### Tuning the band gap of RbCl (rock salt) by pressure

At which pressure does the band gap of RbCl (rock salt) come to 5.68 eV, within 0.04 eV? Calculations with r2SCAN in Quantum ESPRESSO are used to answer this. No runs can be made at settings other than 0, 1.5, 3, 4.5 and 6 GPa.

At 0 GPa, the first calculation gives 5.45 eV.

Starting from an extreme setting gave a value that is too low. That leaves settings on one side only, and the next run, with 1.5 GPa, gives 5.69 eV.

The value falls inside the tolerance, which ends the search.

The exact target of 5.68 eV lies at about 1.44 GPa when interpolated between the runs.